**Search among crystals of four elements for a given effective hole mass**

Task: find which of 10 crystals of four elements has an effective hole mass of 0.639 mₑ, within 0.070 mₑ. The effective hole mass is calculated for one candidate at a time with PBEsol in VASP 6.6.1.

From earlier calculations, the candidates have the following values of minimum direct gap:

| candidate | minimum direct gap (eV) |
|---|---|
| Al2GaIn2Sb5 (Cm) | 0.344 |
| Al2InSbP2 (I-4m2) | 0.872 |
| La2MgHfO6 (R-3) | 4.544 |
| Zr2HfSiO8 (I-42m) | 4.425 |
| Cd2PbSeS2 (P3m1) | 1.315 |
| K2YAuCl6 (Fm-3m) | 2.615 |
| Al3B3AsN5 (Cm) | 1.086 |
| Li2LaAlO4 (C2/m) | 3.070 |
| BaNa4S2Br2 (P4/mmm) | 2.137 |
| LuYSi2O7 (C2/m) | 4.700 |

In earlier results on crystals of four elements, minimum direct gaps and effective hole masses mostly rise together, a larger minimum direct gap going with a larger effective hole mass. The search relies on this. First, Al2GaIn2Sb5 is calculated. Its effective hole mass is 0.062 mₑ. Since the value is too low, the next candidate is Cd2PbSeS2, whose minimum direct gap is larger (1.315 eV). Result: 0.611 mₑ. This crystal is the match, found after two runs.